In this exercise we ask at which pressure the lattice parameter c of ZnPbSeS (P4/mmm) reaches 5.68 Å, within 0.01 Å. We answer it with r2SCAN calculations in GPAW. For this exercise, a calculation can be done at 0, 2, 4 and 6 GPa, but not in between or beyond these values.

Our first try is at 0 GPa, and it comes out at 5.81 Å.

The value so far is too high. Since pressure usually shortens the lattice parameters, the next setting should be 2 GPa. It gives 5.74 Å.

Drawing a straight line through the last two points, we expect the target near 3.7 GPa. We run the closest setting, 4 GPa, and get 5.68 Å.

That is close enough to the target of 5.68 Å, and we can stop.

For reference, here are all the runs from this exercise, in the order they were carried out.

| pressure (GPa) | c (Å) |
|---|---|
| 0 | 5.81 |
| 2 | 5.74 |
| 4 | 5.68 |